# Finding the share of Ge replaced by Si that gives NdMn6Ge6 (P6/mmm) its desired mean nearest-neighbour distance

At which share of Ge replaced by Si does the mean nearest-neighbour distance of NdMn6Ge6 (P6/mmm) reach 2.570 Å, within 0.005 Å? Calculations with MACE-MPA-0 in MACE are used to answer this question. Calculations are available only at the following settings: 0, 16.7, 50, 83.3 and 100 %.

The first run, at 100 %, gives 2.477 Å. The search began at the very edge of the available settings, and that first result fell short. The next step was therefore 50 %, and it produced 2.521 Å.

Since the value is approaching the target but has not reached it, the following run is at 16.7 %. It returns 2.556 Å. Drawing a straight line through the last two points places the target near 3 %. The run is made at 0 %, the nearest possible setting, and returns 2.568 Å. With this result inside the tolerance, the search is complete after four runs.